Task: find the biaxial strain in the (10-10) plane that brings the density of MgZn8CdSe10 (P3m1) to 5.25 g/cm³ (tolerance 0.01 g/cm³). Method: PET-OMAD-S, program: UPET. The set of settings for which results can be obtained is limited to -1.5, 0, +1.5 and +3 %.

The first run, at 0 %, gives 5.17 g/cm³. With the value too low, the next setting is chosen on the side indicated by physics: stretching a crystal usually lowers its density. This gives -1.5 %, with the result 5.26 g/cm³. This meets the target 5.25 g/cm³ within the tolerance. The search ends, having taken two runs.